At which pressure does the density of H5C5N3O (P-1) reach 1.95 g/cm³, within 0.01 g/cm³? Calculations with HSE06+D3(BJ) in the unnamed code are used to answer this question. Calculations are available only at the following settings: 0, 2, 4, 6 and 8 GPa.

The first run, at 0 GPa, gives 1.52 g/cm³. It is well established that pressure raises the density. As the current result was too low, the setting 4 GPa was the sensible next choice, and it returned 1.83 g/cm³. A linear estimate from the two most recent results points to roughly 5.5 GPa. The closest setting that can be used is 6 GPa, and it yields 1.92 g/cm³. That moved in the right direction, though not sufficiently. Continuing to 8 GPa yields 1.99 g/cm³. Between the neighbouring settings 6 GPa and 8 GPa, the results straddle 1.95 g/cm³, and neither is close enough to count as a success. Of the two, 6 GPa comes nearer, giving 1.92 g/cm³. A linear estimate places the target at roughly 6.9 GPa.